Tuning the band gap of CdSe (zinc blende) by strain along [111] under uniaxial stress

Calculations with DD-RSH-CAM in VASP 6.6.1 were used to locate the strain along [111] under uniaxial stress at which the band gap of CdSe (zinc blende) came to 1.47 eV, within 0.01 eV. Prior to these calculations, the structures were relaxed with HSE06. Only the settings 0, +0.75, +1.5 and +2.25 % were available for the calculations.

The starting point was 0 %, with a result of 1.58 eV. An extreme setting was used first, and its result was too high. This left settings on one side only. Of these, +0.75 % was calculated next, with a result of 1.55 eV. A straight line through the last two runs reached the target at about +2.75 %. The nearest available setting, +2.25 %, gave 1.48 eV. The run at +2.25 % gave 1.48 eV, which met the target of 1.47 eV, after three runs in total.